At which strain along [0001] under uniaxial stress does the mean nearest-neighbour distance of Co3Ge2S2 (R-3m) reach 2.221 Å, within 0.002 Å? We answer this with PBEsol calculations in GPAW 26.7.0. Calculations can be done at -2.4, -1.2, 0 and +2.4 % only.

The first run, at 0 %, gives 2.244 Å.

The current result is too high. It is known that stretching a crystal usually moves its atoms apart. This points to -2.4 %, which gives 2.222 Å. This lies within the tolerance. The search stops here, after two runs.